We're looking among 15 crystals of four elements for one with a volume per atom of 15.701 Å³, to within 0.500 Å³. We work through them one by one, using MACE-MPA-0 in MACE 0.3.16. Here's the mean atomic mass of each candidate, which we already know:

```
candidate            mean atomic mass (u)
Cu6SbAsSe8 (Amm2)                      76
Ga2Fe3Co3Ir2 (P4mm)                    87
YAl4InN6 (Cm)                          33
HfCd4SnO8 (P2/m)                       62
Sc2ZnSnO6 (P-6m2)                      37
Cs4VInP4 (I222)                        82
Mn2NiPdSb2 (R3m)                       86
YSc3In4N8 (P3m1)                       50
Sr2CaTi2O7 (I4mm)                      35
Zn5Te2SeS2 (I-4m2)                     73
CrMoSiGe (P2_1)                        62
TaSnPb2O6 (P4/mmm)                     81
Zn4SiSnO8 (P2/m)                       38
TiTa2NbSi8 (Pmm2)                      61
CaLi2GeO4 (I-42m)                      24
```

Here's a helpful pattern: among crystals of four elements, the mean atomic mass and the volume per atom tend to rise together. A higher mean atomic mass mostly means a larger volume per atom. Our first calculation is for CaLi2GeO4, and it gives 11.422 Å³. Too low. Next is Zn4SiSnO8, whose mean atomic mass is higher at 38 u, and it gives 10.735 Å³. So Zn4SiSnO8 took us further from the target, even though mean atomic mass said otherwise. Mean atomic mass is only a rough guide, and the search continues. Since the result is below the target, we pick YSc3In4N8 with its higher mean atomic mass of 50 u. That gives 15.652 Å³. This crystal fits, and the search ends after three runs.